Goal: a formation energy of -0.82 eV/atom for ZrSn3Se8 (P-3m1), within 0.01 eV/atom, by choosing the share of Se replaced by S. Method: r2SCAN+D3(BJ), run in VASP 6.6.1. Only the settings 0, 12.5, 62.5, 75 and 100 % are open to us.

The search starts at 100 %, which gives -0.85 eV/atom. The first run used an extreme setting. Its value is too low. Only settings on one side remain. The next run uses 75 %. It gives -0.80 eV/atom. 75 % and 100 % are neighbouring settings. The target of -0.82 eV/atom lies between their results. Neither result is within the tolerance. The closest run is 75 %, at -0.80 eV/atom. A straight line between the two results reaches the target at about 85 %.